# A search among films with (010) faces for a given ionisation energy

The task is to identify, among 9 films with (010) faces, one with an ionisation energy of 6.525 eV within 0.090 eV. Calculations with PBEsol in the unnamed code are carried out for one candidate at a time. The table below records the mean nearest-neighbour distance of the candidates, taken from earlier calculations.

```
candidate         crystal structure    film  mean nearest-neighbour distance (Å)
Ga4CdBi4S(010)                  R3m   8.9 Å                                 2.62
Ge2SnTe2Se(010)                  Cm  10.4 Å                                 2.69
Ga3InSb2AsP(010)                 Cm  10.5 Å                                 2.47
La2SeNF(010)                   C2/m   8.1 Å                                 2.39
La2ScInO6(010)               P2_1/c   8.8 Å                                 2.12
Ta2O5(010)                     Cmmm  13.0 Å                                 1.93
YNbO4(010)                     C2/c   5.5 Å                                 1.90
Na2MnCl4(010)                  Pbam   5.9 Å                                 2.52
HgP4(010)                    P2_1/c   7.8 Å                                 2.27
```

Within films with (010) faces, earlier results suggest that the ionisation energy is mostly lower where the mean nearest-neighbour distance is larger. The candidates are chosen with this in mind.

The first candidate is La2SeNF(010), whose ionisation energy comes out as 3.909 eV. Since the value falls short of the target, the next candidate was chosen with a smaller mean nearest-neighbour distance. This is YNbO4(010), at 1.90 Å, and the result was 7.108 eV. The last two results, taken on a straight line, point to a mean nearest-neighbour distance of approximately 1.99 Å. This is best matched among the remaining crystals by Ta2O5(010), with 1.93 Å. The result was 5.647 eV. The search now ends without a result. According to the results so far and the rule that directed the search, a mean nearest-neighbour distance between 1.90 Å and 1.93 Å would be needed. None of the candidates not yet tried has a value in that range. The closest result belongs to YNbO4(010), with 7.108 eV.